The search covers 10 crystals of space group R3 that contain oxygen. Density is calculated successively with PET-OMAD-S in UPET until a value within 0.20 g/cm³ of 4.69 g/cm³ is found. Known values of mean atomic mass for all candidates:

\begin{tabular}{lr}
\hline
candidate & mean atomic mass (u) \\
\hline
ScAl2InO6 & 30.97 \\
LiNb2HO6 & 28.98 \\
Li2MoSnO6 & 32.45 \\
MgHf2ZnO6 & 54.27 \\
Ta3MoO6 & 73.48 \\
ZnCdSi2O6 & 33.00 \\
Li2VBiO6 & 36.98 \\
Li7NbO6 & 16.96 \\
LiV2HO6 & 20.58 \\
LiTa2HO6 & 46.58 \\
\hline
\end{tabular}

Among crystals of space group R3 that contain oxygen, a higher mean atomic mass has mostly gone with a higher density in earlier results, and the search uses this. For Li7NbO6, the first candidate, the calculation gives 3.08 g/cm³. This is too low, so a crystal with a higher mean atomic mass is next: LiNb2HO6, with 28.98 u. It gives 5.02 g/cm³. Above target. A candidate with a lower mean atomic mass is taken: LiV2HO6, mean atomic mass = 20.58 u, giving 4.02 g/cm³. No untried candidate has a mean atomic mass in the interval from 20.58 u to 28.98 u, which is where the results so far and the search rule place the wanted crystal. The search therefore ended without finding it. The closest result was 5.02 g/cm³, obtained for LiNb2HO6.